**Finding the pressure that gives La2ScAlO6 (P4/mmm) a target mean nearest-neighbour distance**

The task is to find the pressure at which La2ScAlO6 (P4/mmm) has a mean nearest-neighbour distance of 2.03 Å, to within 0.01 Å. The calculations use PBE in Quantum ESPRESSO. Our choice is restricted to 0, 5, 10 and 20 GPa, because these are the only settings at which a run can be done.

The starting run at 0 GPa comes out at 2.09 Å. The value so far is too high. Since pressure usually brings the atoms closer together, the next run uses 5 GPa, which gives 2.07 Å. We keep going the same way, to 10 GPa, and obtain 2.06 Å. Fitting a straight line through the last two results gives about 25.0 GPa. The next run is at 20 GPa, as close as we can get, and it gives 2.03 Å. This is close enough to 2.03 Å, so the search is complete after four runs.